## Picking out one of the crystals that contain gallium by its minimum direct gap

Among 14 crystals that contain gallium, I'm looking for one whose minimum direct gap comes to 1.437 eV, within 0.100 eV. Method: PBE in CP2K, one candidate per run.

Earlier calculations give the mean nearest-neighbour distance of every candidate, listed below.

\begin{tabular}{lrr}
\hline
candidate & structure & mean nearest-neighbour distance (Å) \\
\hline
YGa2InN4 & P2/m & 2.1123 \\
AlGaInAs3 & Cm & 2.5197 \\
Sr2NbGaO6 & P4/mmm & 2.1269 \\
GaIn2P3 & I-4m2 & 2.4989 \\
AlGa3InN5 & Imm2 & 1.9825 \\
BaGaCuF6 & P312 & 2.0530 \\
LuAlGa2Se6 & R3 & 2.5655 \\
ScGaO3 & P6\_3/mmc & 1.9952 \\
AlGaO3 & R3c & 1.9044 \\
Lu2GaInO6 & R3 & 2.0965 \\
LiGaO2 & R-3m & 2.0696 \\
AlGa2N3 & P-3m1 & 2.0965 \\
Al3GaO6 & R-3 & 1.8772 \\
YScAl2Ga4N8 & I-4m2 & 1.9692 \\
\hline
\end{tabular}

Guide for the choice: in earlier results for crystals that contain gallium, those with a larger mean nearest-neighbour distance mostly have a smaller minimum direct gap.

I started with Al3GaO6, which gives a minimum direct gap of 4.486 eV.

Too high. Going to a larger mean nearest-neighbour distance, I picked GaIn2P3 (2.4989 Å), which gives 0.548 eV.

That's too low, so next is a crystal with a smaller mean nearest-neighbour distance: Sr2NbGaO6, at 2.1269 Å. It gives 1.429 eV.

This result fits, so this crystal is the answer and the search ends.